We determine at what pressure the density of In2Ge2O7 (C2/m) comes to 5.748 g/cm³ within a tolerance of 0.020 g/cm³. The calculations are carried out with revPBE+D3(BJ) in CP2K 2026.2. Runs are available at 0, 2.5, 5, 7.5 and 10 GPa and at no other setting.

Starting at 0 GPa, we obtain 5.515 g/cm³. As the current result is too low and pressure raises the density, the search continues on the side this indicates, with 2.5 GPa. That run gives 5.632 g/cm³. Fitting a straight line to the last two results suggests a setting of about 5.0 GPa. The run at 5 GPa, which is closest to this estimate, gives 5.739 g/cm³. With this value inside the tolerance, the search is complete after three runs.